Using the unnamed code at the PBEsol level, we search for the share of Zn replaced by Cd at which MgZnTe2 (P3m1) attains a mean nearest-neighbour distance of 2.6911 Å, to within 0.0060 Å. The search is restricted to the discrete settings 0, 33.3, 66.7 and 100 %.

Starting at 66.7 %, we obtain 2.7225 Å.

This exceeds the target, and a single run does not indicate the direction of change, so a second run is performed at 33.3 %, giving 2.6946 Å. This value meets the target within the tolerance, and no further calculations are required.